## Search over thickness of a film with (10-10) faces for a set mean nearest-neighbour distance in Ni (hcp)

For Ni (hcp), the thickness of a film with (10-10) faces is varied until the mean nearest-neighbour distance comes within 0.002 Å of 2.452 Å. All runs use PBE in VASP 6.6.1. Only 4.3, 8.6, 12.9 and 17.2 Å can be used as settings.

At 17.2 Å, the first result is 2.459 Å. The search began at the end of the range. That first value was too high. So the remaining settings all lie on one side. Next comes 8.6 Å, which gives 2.435 Å. One result at 8.6 Å and one at 17.2 Å lie on either side of the target. The next run is at 12.9 Å, in between. It gives 2.452 Å. The search ends here, after three runs. The result is within the tolerance.